The volume per atom of Si5Ge3 (Amm2) is to be brought to 20.527 Å³, within 0.010 Å³, by choosing the strain along [010] under uniaxial stress. LDA calculations in GPAW are used. Calculations are available only at -2.4, -1.6, -0.8 and 0 %.

The search starts at 0 %. This gives 20.627 Å³. The result so far was too high. Since stretching a crystal usually gives it more volume, the next run used -1.6 %. It gave 20.436 Å³. A linear estimate from the last two runs puts the target near -0.84 %. The closest setting is -0.8 %, which gives 20.532 Å³. This is within the tolerance, and the search ended.